Sought: the biaxial strain in the (001) plane at which the density of AlInAg2Te4 (I-4) reaches 5.43 g/cm³, within 0.01 g/cm³. This is answered by calculations with PBE in GPAW. The available settings are limited to -1.6, -0.8, 0, +0.8 and +1.6 %.

At 0 %, the first result is 5.46 g/cm³. So far the result is too high. It is known that stretching a crystal usually lowers its density. The next setting was therefore +1.6 %, which gave 5.40 g/cm³.

A linear estimate from the last two runs puts the target near +0.80 %. The closest setting available is +0.8 %, which gives 5.43 g/cm³. The target of 5.43 g/cm³ is met within the tolerance. The search is complete after three runs.